I want to find the strain along [001] under uniaxial stress at which LuScTa2O8 (P2) has a band gap of 3.969 eV, within 0.005 eV. For this, I run PBE calculations in GPAW. I can run the calculations only at the following settings: -1.5, 0, +1.5 and +3 %.

My first calculation is at 0 %, with a result of 4.045 eV.

The value is too high, but I do not yet know the direction. At −1.5 %, I obtain 4.074 eV.

Drawing a straight line through the last two runs puts the target at roughly +3.9 %. I take +3 %, the nearest available, and get 3.968 eV.

This is within the tolerance, so I stop here.

I list the complete sequence of runs below, in the order in which I performed them.

| strain (%) | band gap (eV) |
|---|---|
| 0 | 4.045 |
| −1.5 | 4.074 |
| 3 | 3.968 |